# Elastic constant C33 among crystals that contain strontium

For 9 crystals that contain strontium, the elastic constant C33 is calculated successively with PET-OMAD-S in UPET until one is found with a value of 310.77 GPa, within 5.00 GPa. For each candidate the volume per atom is known from prior calculations, as set out below.

```
candidate	volume per atom (Å³)
SrZn2As2 (P-3m1)	21.828
Sr2MgWSe6 (I4/m)	24.623
K2Ba3SrCa2 (R3m)	55.571
BaSrZr2O6 (P4/mmm)	14.346
Sr6GaP5 (P6_3/mcm)	30.968
SrZnSbF (P4/nmm)	21.129
SrGa2Ag3 (P6/mmm)	20.069
BaSrWMoO8 (I-4)	15.446
SrCu2Si2 (I4/mmm)	16.828
```

The choice of candidates rests on earlier findings for crystals that contain strontium, according to which their volumes per atom and elastic constants C33 mostly vary in opposite directions. The first calculation concerns SrCu2Si2 and yields an elastic constant C33 of 162.26 GPa. Because this value is below the target, the next calculation concerns BaSrZr2O6, whose volume per atom is smaller, at 14.346 Å³. It returns 314.18 GPa. Accordingly, this is the crystal sought, and no further candidates need to be examined.